Search for SrTiO3 (cubic perovskite): at what pressure is the mean nearest-neighbour distance equal to 2.1077 Å, within 0.0010 Å? Each run is a rigid-ion Morse calculation in LAMMPS. Runs are available only at 0, 2, 4 and 6 GPa.

The first run is at 2 GPa. It gives 2.1157 Å. So far the value is too high. The search moves to 4 GPa because pressure usually brings the atoms closer together. Result: 2.1080 Å. This is within the tolerance. The search ends.